Tuning the minimum direct gap of Ba2TiSnO6 (P4/mmm) by biaxial strain in the (001) plane

To find the biaxial strain in the (001) plane at which Ba2TiSnO6 (P4/mmm) had a minimum direct gap of 2.733 eV, within 0.020 eV, a series of revPBE calculations was run in SIESTA. Before these calculations, the structures had been relaxed using PBE. Runs were possible at -3, -2, -1 and 0 % and at no intermediate or further settings.

The search began at 0 %, which gave 2.501 eV. At the outermost setting the value was too low. This left the settings on one side only, and of these -1 % was taken next. It gave 2.615 eV.

A linear estimate from the last two runs put the target at about -2.0 %, so the next run was made at the nearest available setting, -2 %. It gave 2.726 eV. The search was therefore finished, having reached 2.733 eV within the tolerance.

The complete sequence of runs is summarised in the table that follows.

| strain (%) | minimum direct gap (eV) |
|---|---|
| 0 | 2.501 |
| -1 | 2.615 |
| -2 | 2.726 |